**Setting the volume per atom of NiRuBi2 (P-3m1) through the biaxial strain in the (0001) plane**

Here is the question. At which biaxial strain in the (0001) plane does the volume per atom of NiRuBi2 (P-3m1) reach 20.848 Å³, within 0.030 Å³? We answer it with PBE calculations in GPAW. The catch is that runs exist for -0.8, 0, +0.8 and +1.6 % and for nothing in between.

We start at 0 %. The result is 20.485 Å³. Right now we are too low. From physics, stretching a crystal usually gives it more volume. So the next run should use +1.6 %. That run gives 20.855 Å³.

That result falls inside the tolerance. The search ends here, with two runs in total. For exactly 20.848 Å³, interpolation between the runs points to about +1.570 %.